Which of 10 crystals of space group R3m that contain bromine has a volume per atom of 29.25 Å³, within 0.50 Å³? Candidates were calculated one at a time with PET-OMat-S+D3(BJ) in UPET 0.3.1.

For all candidates the mean atomic mass was known in advance:

```
candidate  mean atomic mass (u)
CdHgAsBr                  117.0
ZnCdBrN                    67.9
Mg2PbBr6                   81.7
Ti2BrN2Cl                  39.9
Rb2IBrO6                   47.4
Hg2BrN                    123.8
Hf2BrN2Cl                  83.4
KLaBrN                     68.0
Zr2BrN2Cl                  54.3
NiBrCl                     58.0
```

The choice was guided by earlier results for crystals of space group R3m that contain bromine, in which a higher mean atomic mass mostly went with a larger volume per atom.

For Ti2BrN2Cl, the first candidate, the volume per atom came out as 15.30 Å³.

This was too low, so a crystal with a higher mean atomic mass came next: CdHgAsBr, whose mean atomic mass was 117.0 u. It gave 31.47 Å³.

The value was above the target. A lower mean atomic mass was needed, and Mg2PbBr6, at 81.7 u, gave 28.93 Å³.

This one fell within the tolerance and was taken as the result of the search for 29.25 Å³.